### Crystals that contain thallium: selection by effective electron mass

The aim was to find which of 10 crystals that contain thallium had an effective electron mass of 0.10 mₑ, within 0.02 mₑ. The effective electron mass was calculated with AM05 in SIESTA for one candidate at a time. The table below gives the band gap of every candidate, as known from previous calculations.

| candidate | structure | band gap (eV) |
|---|---|---|
| CsTlPb2Br6 | Pmn2_1 | 2.742 |
| CsTl3Pb4Br12 | Pm | 2.661 |
| Cs3TlPb4Br12 | Pm | 2.781 |
| SrTlI3 | Cmcm | 3.357 |
| TlPbI3 | Cmcm | 2.019 |
| KTlSnF6 | P3m1 | 4.295 |
| Tl2BiAsCl8 | Immm | 1.262 |
| SrTl2PbI6 | C2/m | 2.344 |
| TlBiTeSe | C2/m | 0.347 |
| TiTlAsSe5 | P-1 | 0.639 |

The choice of candidates was guided by earlier results for crystals that contain thallium, in which the effective electron mass was mostly larger where the band gap was larger.

CsTlPb2Br6 was calculated first, and its effective electron mass was found to be 0.57 mₑ. The value lay above the target, so the search moved to a smaller band gap. For TiTlAsSe5, with 0.639 eV, the calculation gave 0.71 mₑ. Contrary to the rule of thumb, the calculation for TiTlAsSe5 led away from the target. The band gap was therefore not a complete guide. To lower the result, a candidate with a smaller band gap was selected, namely TlBiTeSe (0.347 eV). It gave 0.10 mₑ. This result identified the crystal that had been sought, after three runs.